For Al2SbP (R3m), find the biaxial strain in the (10-10) plane that gives a minimum direct gap of 1.123 eV, to within 0.005 eV. You compute each setting with HSE06 in VASP 6.6.1. The structures come from an earlier relaxation with PBEsol, not with the method used here. Only the settings -1.5, -1, -0.5 and 0 % are available for runs.

You start at 0 % and obtain 1.132 eV. The first value is too high, and the setting behind it already lies at the edge of the range. The remaining candidates all lie on one side, and -1 % comes next. It yields 1.076 eV.

You now know the target lies between -1 % and 0 %. A run at -0.5 % gives 1.107 eV. None of the available settings works. The results for -0.5 % and 0 % enclose the target of 1.123 eV, and both lie outside the tolerance. Of the two, 0 % comes closest with 1.132 eV. A linear estimate places the target at about -0.18 %.